This section describes a search among 15 crystals that contain molybdenum for a shear modulus of 136 GPa, with a tolerance of 5 GPa. Calculations are performed with PET-OMat-S in UPET, one candidate at a time. Earlier calculations provide the formation energy for each candidate. These values are collected below.

```
candidate    structure  formation energy (eV/atom)
ZrTiIrMo         F-43m                       −0.54
NbCrMo            Imma                        0.04
Co3MoSi3Ge          R3                       −0.34
Ta2CoMo        Heusler                       −0.13
ZrCrMo4N6         P3m1                       −0.61
TiCrMoN3          P3m1                       −0.80
CrMoBi4             P2                        0.43
TaCo6Mo         P4/mmm                       −0.13
TaWMo2N2          P4mm                       −0.45
ZnMo3N           Pm-3m                       −0.11
VMo3N4           P-3m1                       −0.66
CrMo2N3         Cmc2_1                       −0.50
V2Mo8Si3Ge3         C2                       −0.32
W3MoSi4Ge4        I4mm                       −0.14
Hf2MnAl2Mo        Amm2                       −0.34
```

Earlier results for crystals that contain molybdenum show that those with a higher formation energy mostly have a lower shear modulus. This is used to guide the choice of candidates. For VMo3N4, the first candidate, the calculated shear modulus is 214 GPa. This result is above the target, so a crystal with a higher formation energy is taken next: W3MoSi4Ge4, whose formation energy is −0.14 eV/atom. It gives 138 GPa. With this result inside the tolerance, the crystal is identified as the one sought, after two runs.